### Search over isotropic strain for a target band gap of CdSe (wurtzite)

The target was a band gap of 0.40 eV, within 0.01 eV, for CdSe (wurtzite), to be reached by choosing the isotropic strain. The calculations were done with LDA in the unnamed code. No runs were possible at settings other than 0, +0.6, +1.2, +1.8, +2.4 and +3 %.

The first run, at 0 %, gave 0.46 eV. Starting from an extreme setting gave a value that was too high. With every remaining setting on one side, +1.8 % was tried next, and the result was 0.35 eV.

From the last two runs, a linear estimate placed the target near +0.98 %. The closest setting that could be used was +1.2 %, where the value was 0.39 eV. This met the target within the tolerance. In all, three runs were made.